Looking through point defects in crystals that contain sulfur to match a required change in volume per atom

Among 13 point defects in crystals that contain sulfur, the aim was to find one with a change in volume per atom of -1.43 %, within 0.10 %. Each candidate was calculated separately with r2SCAN+D3(BJ) in the unnamed code.

From earlier calculations, the distance to the site's neighbours of every candidate was already known. These values are listed below.

| candidate | crystal structure | defect | mean distance to neighbours (Å) |
|---|---|---|---|
| Sb2AsS2 | C2/m | In-doped, cell of 30 atoms | 2.6149 |
| Hf2TeSe2S | P3m1 | P-doped, cell of 24 atoms | 2.5296 |
| Ga4Te3S | Cm | Fe-doped, cell of 32 atoms | 2.5498 |
| HfSn3SeS7 | R3m | Sb-doped, cell of 48 atoms | 2.6172 |
| S | P3_221 | Co-doped, cell of 27 atoms | 2.2120 |
| CdHgTeS | P-4m2 | As-doped, cell of 32 atoms | 2.5698 |
| Hf2PtS6 | P-3m1 | I-doped, cell of 36 atoms | 2.9264 |
| MoS2 | R3m | 5.56% As | 2.5303 |
| PtTeS | P-3m1 | Sb-doped, cell of 24 atoms | 2.6611 |
| Pt4Te7S | P3m1 | Br-doped, cell of 36 atoms | 2.7470 |
| Zr3PtTe4S4 | Pm | Br-doped, cell of 24 atoms | 2.9923 |
| SiS2 | CdI2 type | C-doped, cell of 72 atoms | 1.9361 |
| HfSeS | P-3m1 | I-doped, cell of 48 atoms | 2.9327 |

The choice was guided by earlier results for point defects in crystals that contain sulfur, in which a larger distance to the site's neighbours was mostly found together with a larger change in volume per atom. The first calculation was for MoS2 with 5.56% As, and the result was -0.68 %. To bring the value down, a candidate with a smaller distance to the site's neighbours was needed. The choice was Co-doped S, at 2.2120 Å, and its result was -1.45 %. At -1.45 %, Co-doped S was close enough to -1.43 %, and the search was complete after two runs.